# Picking one of the crystals of space group P6_3/mmc that contain nitrogen by its net spin moment per atom

The question was which of 8 crystals of space group P6_3/mmc that contain nitrogen had a net spin moment per atom of 0.162 μB, within 0.010 μB. We calculated the net spin moment per atom one candidate at a time, with PBEsol in Quantum ESPRESSO.

We started from earlier results. The table gives the mean nearest-neighbour distance for each candidate.

| candidate | mean nearest-neighbour distance (Å) |
|---|---|
| MnBeN2 | 1.905 |
| Zr2CrN | 2.403 |
| Zr2VN | 2.417 |
| Ti4CrN3 | 2.157 |
| MgVN2 | 2.056 |
| CrMo2N | 2.257 |
| Cr4AlN3 | 2.062 |
| VBeN2 | 1.938 |

We relied on a trend seen in crystals of space group P6_3/mmc that contain nitrogen. Where the mean nearest-neighbour distance was larger, the net spin moment per atom was mostly larger too. The next candidate was picked on that basis.

We started with Zr2CrN. It gave 0.504 μB. Too high. The next candidate needed a smaller mean nearest-neighbour distance. Cr4AlN3 had 2.062 Å and gave 0.779 μB. Against the rule of thumb, Cr4AlN3 took us further from the target. Clearly mean nearest-neighbour distance was not the only factor. The search continued. Being too high, this pointed to a crystal with a smaller mean nearest-neighbour distance. The choice was VBeN2, with 1.938 Å, and it gave 0.141 μB. The result was below the target. We chose MgVN2, whose mean nearest-neighbour distance was larger at 2.056 Å. It gave 0.156 μB. The crystal matched the target. We stopped here.